Choosing the biaxial strain in the (010) plane for Si2GeO6 (C2) to reach a set minimum direct gap

The target is a minimum direct gap of 4.453 eV for Si2GeO6 (C2), to within 0.020 eV. Runs with PBE in VASP at different values of the biaxial strain in the (010) plane are used to locate it. The available settings for this search are 0, +1.2, +2.4 and +3.6 %, so the answer has to be taken from these alone.

The first run, at 0 %, gives 4.548 eV.

Since the value from the first run is too high and that run already used the end of the range, every remaining candidate lies on one side. The next candidate, +1.2 %, gives 4.484 eV.

The direction was right and the step too short. A run further on, at +3.6 %, gives 4.321 eV.

The target lies between the results at +1.2 % and +3.6 %, so the next run is at +2.4 %, between them. It gives 4.409 eV.

The search ends without a setting inside the tolerance. The target of 4.453 eV falls between the results for +1.2 % and +2.4 %, which are adjacent among the available settings, yet both miss it. +1.2 % comes closest, with 4.484 eV. Interpolating linearly between the two gives an estimate of about +1.7 %.